Search for a specified formation energy in crystals of four elements

This section identifies which of 13 crystals of four elements reaches a formation energy of -3.0662 eV/atom to within 0.0700 eV/atom. Each candidate is calculated in turn with vdW-DF-cx in SIESTA.

The following table lists the mean nearest-neighbour distance of the candidates, taken from earlier calculations.

```
candidate,structure,mean nearest-neighbour distance (Å)
LaAl2BiO6,P4_2/mcm,2.03
Pt4Se3SO4,P3m1,2.27
GeBiSbS4,I-4m2,2.74
HfTiCN,P3m1,2.20
TaVWP3,Cm,2.43
Y2AsPSe8,I-4m2,2.46
GaIn4Sb4As,R3m,2.74
BiSb3Te4Se2,Cm,2.99
HfCu2SnO4,Cm,2.10
HgSnTeSe,P4/mmm,2.97
Na2HfSnO4,Cm,2.13
Ni2IrSi2Ge,Pm,2.39
ZnAu2SnS4,I-4,2.39
```

Earlier results for crystals of four elements show that those with a larger mean nearest-neighbour distance mostly have a higher formation energy. This guides the choice of candidates.

1. We start with HfTiCN, which gives -1.4088 eV/atom.
2. Since the result exceeds the target, the next candidate has a smaller mean nearest-neighbour distance. This is HfCu2SnO4 (2.10 Å), which gives -1.6115 eV/atom.
3. This is above the target, so a crystal with a smaller mean nearest-neighbour distance is next: LaAl2BiO6, with 2.03 Å. It gives -3.0328 eV/atom.

This matches the target of -3.0662 eV/atom, so the search ends with this crystal.